**Dependence of the volume per atom of Ru2SiGe (Pmn2_1) on biaxial strain in the (001) plane**

At what biaxial strain in the (001) plane does the volume per atom of Ru2SiGe (Pmn2_1) come to 14.223 Å³, within 0.020 Å³? Calculations with MACE-MPA-0 in MACE answer this. The computed data cover only the settings -1, -0.5, 0, +0.5 and +1 %.

Run one, at −0.5 %, gives 14.303 Å³. The result is too high, and because stretching a crystal usually gives it more volume, the correction points toward −1 %. The run there gives 14.213 Å³. This is within the tolerance of the target, and the search ends. Interpolation between the runs places the exact value of 14.223 Å³ at about −0.944 %.